### Locating the biaxial strain in the (001) plane at which Zn2SeS (P-4m2) reaches a target minimum direct gap

This section determines the biaxial strain in the (001) plane that gives Zn2SeS (P-4m2) a minimum direct gap of 1.44 eV, within 0.01 eV, from PBEsol calculations in Quantum ESPRESSO. The available settings are limited to 0, +0.75, +1.5 and +2.25 %.

The search begins at +0.75 %, which gives 1.55 eV.

Since one run alone does not reveal the direction and the value is too high, we try +1.5 % next and obtain 1.50 eV.

The last two runs define a straight line that meets the target at about +2.40 %. We therefore calculate at +2.25 %, the nearest option, which gives 1.44 eV.

This lies within the tolerance of the target, and the search ends here.